## Search for a specified elastic constant C13 among crystals that contain cadmium

Among 14 crystals that contain cadmium, a crystal with an elastic constant C13 of 45 GPa within 2 GPa is sought. The elastic constant C13 is obtained for one candidate after another from PET-OMat-S calculations in UPET.

The table below lists the volume per atom of each candidate, as known from earlier calculations.

<table>
<tr><th>candidate</th><th>structure</th><th>volume per atom (Å³)</th></tr>
<tr><td>Cd2Hg2TeS3</td><td>P3m1</td><td>28.939</td></tr>
<tr><td>InCd2CuS4</td><td>I-42m</td><td>23.843</td></tr>
<tr><td>CdCo2O3</td><td>P3m1</td><td>13.723</td></tr>
<tr><td>Cd2Hg2Te3Se</td><td>P3m1</td><td>35.122</td></tr>
<tr><td>Zn2CdHgO4</td><td>P3m1</td><td>14.862</td></tr>
<tr><td>Zn3Cd3TeSe3S2</td><td>P31m</td><td>26.384</td></tr>
<tr><td>Cd3CoNi3Ag</td><td>P4mm</td><td>15.342</td></tr>
<tr><td>ZnCd2Te3</td><td>I-4m2</td><td>33.983</td></tr>
<tr><td>Mg3Cd2TeS4</td><td>R3m</td><td>26.119</td></tr>
<tr><td>CdS</td><td>rock salt</td><td>20.851</td></tr>
<tr><td>CdPbTe2</td><td>R3m</td><td>42.133</td></tr>
<tr><td>CdPb3Se2S2</td><td>R-3m</td><td>26.834</td></tr>
<tr><td>CdSnPbS3</td><td>P3m1</td><td>24.228</td></tr>
<tr><td>Zn4CdSe3S2</td><td>R3m</td><td>23.404</td></tr>
</table>

Previous results for crystals that contain cadmium suggest that a larger volume per atom is mostly accompanied by a lower elastic constant C13. The next candidate is chosen on this basis.

For CdPbTe2, the first candidate, the calculated elastic constant C13 is 20 GPa.

Since the result falls short of the target, the next candidate should have a smaller volume per atom. This is ZnCd2Te3 (33.983 Å³), which gives 31 GPa.

Using a linear estimate from the last two results, the target corresponds to a volume per atom of about 23.610 Å³. Zn4CdSe3S2 is closest with 23.404 Å³, and its calculation yields 34 GPa.

With the result too low, a candidate with a smaller volume per atom is selected, namely CdS at 20.851 Å³. It yields 45 GPa.

This is the crystal that was sought, and the search ends.